The question: at which pressure does the lattice parameter a of BaTiO3 (P4mm) reach 3.9478 Å, within 0.0020 Å? Calculations with PBEsol in Quantum ESPRESSO answer it. Only the settings 0, 2, 4 and 8 GPa are open to us.

The first run, at 4 GPa, gives 3.9365 Å. At this point the value is too low. A known fact helps here: pressure usually shortens the lattice parameters. It points the search toward 2 GPa. The value for 2 GPa is 3.9468 Å. The target was 3.9478 Å. This result lies within the tolerance, so we stop after two runs.